Target: transverse strain of 0.3 % for AlGaB2N4 (Amm2), within 0.1 %. Setting to vary: strain along [001] under uniaxial stress. Calculations with MACE-MPA-0 in MACE. We can compute at -2, -1, +1 and +2 % and at no other settings.

First calculation at +1 % gives -0.3 %. -1 % is next, because a crystal that is stretched in one direction usually shrinks across it and the value so far is too low. It gives 0.3 %. That is within the tolerance. We stop here.